It is to be found which of 9 crystals that contain tellurium reaches a density of 5.721 g/cm³ to within 0.100 g/cm³. For this, optB88-vdW calculations in CP2K are run on one candidate at a time.

The following table gives the mean atomic mass, already known, for each candidate.

```
candidate           mean atomic mass (u)
Sc2GeTe2Se2 (Imm2)                    82
W3Te5Se (Cm)                         141
PdTeSe (P3m1)                        104
Mo2Te3S (Imm2)                       101
Na2Cd3Te4 (P-43m)                     99
NbMoTeSe3 (P3m1)                      92
Bi4Te5Se (R-3m)                      155
K2TeBrF6 (Fm-3m)                      40
PdTe (zinc blende)                   117
```

For crystals that contain tellurium, it is known from earlier results that a higher mean atomic mass mostly goes with a higher density. Candidates are chosen with this in mind.

A first calculation was made for K2TeBrF6, giving 2.836 g/cm³.

Since the result was too low, NbMoTeSe3 was chosen next for its higher mean atomic mass of 92 u. A value of 6.498 g/cm³ was obtained.

Drawing a straight line through the last two results gives a mean atomic mass of about 81 u for the target. Among those left, Sc2GeTe2Se2 (82 u) is nearest, and it yielded 5.038 g/cm³.

At this stage the search is considered complete, with no crystal found. The results so far, read together with the search rule, point to a mean atomic mass between 82 u and 92 u. No untried candidate is located in that range. Of all the results, the one for Sc2GeTe2Se2 came closest, at 5.038 g/cm³. The total effort amounted to three runs.